The search looks among 11 crystals that contain iron for one with a Fermi velocity of 3.20 ×10⁵ m/s, within 0.06 ×10⁵ m/s. Candidates are calculated one by one with PBEsol in SIESTA.

The candidates and their known mean atomic masses are:

```
candidate,structure,mean atomic mass (u)
FePd3,R-3m,94
MnFe2Co,P4/mmm,56
FeCo2Pd,P2/m,70
V2CrFe,P4/mmm,52
Fe3Pd,Fm-3m,68
Fe2Pd,CdI2 type,73
FePd,P4/mmm,81
Fe3Pt,P4/mmm,91
FeRh,CsCl type,79
FePd,R-3m,81
FeCo2Pt,P2/m,92
```

Among crystals that contain iron, a higher mean atomic mass has mostly gone with a higher Fermi velocity in earlier results. The search uses this to pick the next candidate.

For Fe3Pd, the first candidate, the Fermi velocity comes out as 2.53 ×10⁵ m/s.

With the value too low, the next candidate is Fe3Pt, with a higher mean atomic mass (91 u). It yields 2.75 ×10⁵ m/s.

Too low, so the search moves to a higher mean atomic mass. FePd3, with 94 u, gives 3.77 ×10⁵ m/s.

The result exceeds the target. FeCo2Pt, whose mean atomic mass is lower at 92 u, follows and gives 3.01 ×10⁵ m/s.

Over four runs, no crystal with the wanted mean atomic mass was found. The rule guiding the search, together with the results, puts this value between 92 u and 94 u. None of the untried candidates lies in that interval. FeCo2Pt came closest, at 3.01 ×10⁵ m/s.